## Adjustment of the strain along [0001] under uniaxial stress to reach a chosen density for CuSn (NiAs type)

At what strain along [0001] under uniaxial stress does the density of CuSn (NiAs type) reach 8.268 g/cm³, to within 0.010 g/cm³? This is answered with a series of PBEsol calculations in VASP 6.6.1. The permitted settings are fixed at -4.5, -3, -1.5 and 0 %, and no other values can be requested.

A first calculation at -3 % returns 8.391 g/cm³. At this point the result is too high. It is known that stretching a crystal usually lowers its density, so the search moves to 0 %, obtaining 8.262 g/cm³. With this value inside the tolerance, the workflow finishes.